Using Quantum ESPRESSO 7.5 with PBE, we search for the share of Ga replaced by Al that brings the band gap of Zn3Ga2O6 (R3m) to 1.07 eV within 0.04 eV. Calculations are available only at 0, 25, 50, 75 and 100 %.

We start at 100 % and obtain 1.63 eV. The first run used a setting at one end of the available range and gave a value above the target, so only settings on one side remain. The next run, at 50 %, gives 1.27 eV. Drawing a straight line through the last two results points to about 22 %. The run at 25 %, closest to this, gives 1.08 eV. This value falls inside the tolerance, which concludes the search.